Aim: a crystal among 12 crystals that contain barium with a band gap of 1.666 eV, within 0.200 eV. Method: r2SCAN in GPAW, one candidate at a time.

Known beforehand is the mean atomic mass of each candidate, as listed here:

```
candidate             structure  mean atomic mass (u)
Ba3SrTa2O9             P6_3/mmc                    67
BaSi2                 CdI2 type                    64
BaSrTiSnO6                 Pmmm                    49
BaWO3          cubic perovskite                    74
BaMgAsF                  P4/nmm                    64
Ba2ScBiO6                 Fm-3m                    62
Ba2LuNbO6                 Fm-3m                    64
BaGe2                 CdI2 type                    94
Ba2SrSi6N2O12                P3                    33
KBaF3          cubic perovskite                    47
Ba2SrSn3O9               P4/mmm                    57
BaSr2Sn3O6                   C2                    64
```

Among crystals that contain barium, a higher mean atomic mass has mostly gone with a smaller band gap in earlier results. I let this guide my choice. I begin with BaSi2 and obtain a band gap of 0.000 eV. Too low. The next candidate has a lower mean atomic mass: KBaF3 (47 u). The result is 5.314 eV. A straight line through the last two results puts the target at a mean atomic mass of about 59 u. Among the remaining candidates, Ba2SrSn3O9 comes nearest (57 u). It gives 1.737 eV. This is the crystal sought. The search is complete.